### TaVSiC (R3m): finding the right biaxial strain in the (0001) plane for a target Fermi velocity

What biaxial strain in the (0001) plane puts the Fermi velocity of TaVSiC (R3m) at 3.571 ×10⁵ m/s? Within 0.007 ×10⁵ m/s is good enough. We try settings one by one with PBE in GPAW. We can't pick any setting we like. We can run at -1.2, 0, +1.2 and +2.4 %, and only there.

First run: −1.2 %. Result: 3.341 ×10⁵ m/s. The first run used the extreme setting. Its value came out too low. That leaves one direction. We try +1.2 % and get 3.549 ×10⁵ m/s.

We're closer, but not there yet. Keep going, to +2.4 %. That gives 3.566 ×10⁵ m/s. Close enough to 3.571 ×10⁵ m/s. We can stop.

The table below lists every run so far, in order.

| strain (%) | mean Fermi velocity (×10⁵ m/s) |
|---|---|
| −1.2 | 3.341 |
| 1.2 | 3.549 |
| 2.4 | 3.566 |